# Screening crystals that contain tellurium for a target volume per atom

Among 12 crystals that contain tellurium, a crystal with a volume per atom of 19.527 Å³, within 0.400 Å³, is sought. Each candidate is calculated in turn with PBE+D3(BJ) using VASP.

The table below gives the known mean atomic mass of each candidate.

\begin{tabular}{lrr}
\hline
candidate & structure & mean atomic mass (u) \\
\hline
P2Te3 & Pnma & 88.9 \\
ZrMoTe2Se2 & Cm & 100.1 \\
Sb2As2Te5Se & Cm & 111.0 \\
InBi2SbTe3Se3 & Cm & 127.4 \\
HgSnTeSe & R3m & 131.5 \\
TeSe & C2 & 103.3 \\
ScPTe2Se2 & P-6m2 & 81.5 \\
Pt3Te2Se4 & C2/m & 128.5 \\
Re2W2TeSe7 & Pm & 118.4 \\
Mo4Te3SeS4 & Pm & 81.2 \\
NbVTeS3 & P3m1 & 61.3 \\
TeSe & P3\_221 & 103.3 \\
\hline
\end{tabular}

In earlier results for crystals that contain tellurium, the volume per atom is mostly larger when the mean atomic mass is higher. This relation is used to select the next candidate.

For TeSe (C2), the first candidate, the volume per atom comes out as 28.065 Å³.

The result is too high. The next candidate, Mo4Te3SeS4, has a lower mean atomic mass (81.2 u) and gives 20.561 Å³.

The value lies above the target, so NbVTeS3, whose mean atomic mass is lower at 61.3 u, is calculated next. It gives 19.291 Å³.

The result agrees with the target of 19.527 Å³ within the tolerance. The search ends with this crystal.